At which biaxial strain in the (001) plane does the volume per atom of KTaO3 (cubic perovskite) come to 12.25 Å³, within 0.04 Å³? We answer this with PET-OMAD-S+D3(BJ) calculations in UPET 0.3.1. Runs are available at -2, -1, 0, +1 and +2 % and at no other setting.

The first run, at 0 %, gives 12.46 Å³. The value so far is too high. Since stretching a crystal usually gives it more volume, the search moves to −1 %, which gives 12.26 Å³. The value is close enough to the target, so the search concludes after two runs.